### Share of Ca replaced by Sr needed for a chosen volume per atom in Ca3AsBr3 (Pm-3m)

Goal: find the share of Ca replaced by Sr that gives Ca3AsBr3 (Pm-3m) a volume per atom of 28.5 Å³, to within 0.3 Å³. Each run is a PBEsol calculation in Quantum ESPRESSO 7.5. The available settings are 0, 33.3, 66.7 and 100 %. No other settings can be run.

A first calculation at 33.3 % returns 30.5 Å³.

The result is above the target. A single run cannot tell the direction, so the next one is at 66.7 %. It gives 32.1 Å³.

The value moved the wrong way, so we try 0 % on the other side. The result is 28.7 Å³.

At 0 %, the value is 28.7 Å³, close enough to 28.5 Å³. Total: three runs.